### Finding the biaxial strain in the (001) plane that gives Nb3Al (Pm-3n) a chosen density of states near the Fermi level

The aim is to find the biaxial strain in the (001) plane that brings the density of states near the Fermi level of Nb3Al (Pm-3n) to 1.462 states/eV per atom, to within 0.010 states/eV per atom. Calculations use RPBE in SIESTA. Geometries were relaxed with PBEsol before the runs reported here. Runs can only be done at -3, -2, -1 and 0 %.

Starting at −2 %, the calculation yields 1.251 states/eV per atom. Too low so far. To find the right direction, a second run at −1 % is made, giving 1.340 states/eV per atom.

A straight line through the last two runs reaches the target at about +0.4 %. The nearest available setting is 0 %, which gives 1.458 states/eV per atom. After three runs, 0 % gives 1.458 states/eV per atom, which meets the target of 1.462 states/eV per atom.